This section asks what thickness of a film with (100) faces brings the work function of TaNbN2 (Imm2) to 3.602 eV. A tolerance of 0.010 eV applies, and the calculations use PBE in SIESTA 5.4.2. No settings other than 4.4, 5.9, 7.4 and 8.9 Å can be run.

At 7.4 Å, the first calculation gives 3.811 eV. This value is too high. One run does not show which way to move, so a second run is made at 5.9 Å. It gives 3.766 eV. The last change brought the value closer without reaching the target. A further step to 4.4 Å gives 3.595 eV. This meets the target of 3.602 eV within the tolerance. Three runs were needed in total.